### Setting the maximum gap near the Fermi level of ZrSiO4 (I4_1/a) through the share of O replaced by N

For ZrSiO4 (I4_1/a), I look for the share of O replaced by N at which the maximum gap near the Fermi level comes to 2.808 eV, within 0.030 eV, using PBEsol in VASP. Keep in mind that the setup allows 0, 3.12, 6.25 and 12.5 % and nothing else.

The first result, at 3.12 %, is 2.897 eV. Too high so far, and one point does not show which way to move. A second run at 12.5 % gives 2.703 eV.

Drawing a straight line through the last two results, I expect the target near 7.4 %. I run the nearest available setting, 6.25 %, and get 2.810 eV. This lies within the tolerance, so I stop the search.